# Target transverse speed of sound within crystals of three elements

Using rSCAN in VASP, candidates from 11 crystals of three elements are calculated in turn to find a transverse speed of sound of 3.84 km/s, within 0.10 km/s.

The candidates, with mean nearest-neighbour distance as known from earlier calculations:

| candidate | structure | mean nearest-neighbour distance (Å) |
|---|---|---|
| HfPtGe | half-Heusler | 2.6537 |
| Si4GeSn | I-4m2 | 2.4187 |
| Al4SbAs3 | P-43m | 2.4988 |
| HfPtSi | half-Heusler | 2.6250 |
| MgBe2P2 | P-3m1 | 2.2950 |
| YScN2 | P4/mmm | 2.3529 |
| MgBe2As2 | P-3m1 | 2.3868 |
| Ge4Se3S | Pm-3m | 2.7844 |
| Pb2TeS | P4/mmm | 3.1376 |
| TiPtGe | half-Heusler | 2.5758 |
| HfPbO3 | cubic perovskite | 2.2278 |

Guide for the choice: in earlier results for crystals of three elements, mean nearest-neighbour distance and transverse speed of sound mostly move in opposite directions, a larger mean nearest-neighbour distance with a lower transverse speed of sound. A first calculation for YScN2 gives 5.33 km/s. The value lies above the target. A larger mean nearest-neighbour distance is called for, and HfPtGe, at 2.6537 Å, gives 2.31 km/s. The last two results give a linear estimate of about 2.5013 Å for the mean nearest-neighbour distance. Among the remaining crystals Al4SbAs3 is closest, at 2.4988 Å. It gives 3.27 km/s. A linear estimate from the last two results points to a mean nearest-neighbour distance near 2.4068 Å. The closest remaining candidate is Si4GeSn, at 2.4187 Å, which gives 3.89 km/s. This is the crystal sought, and the search ends.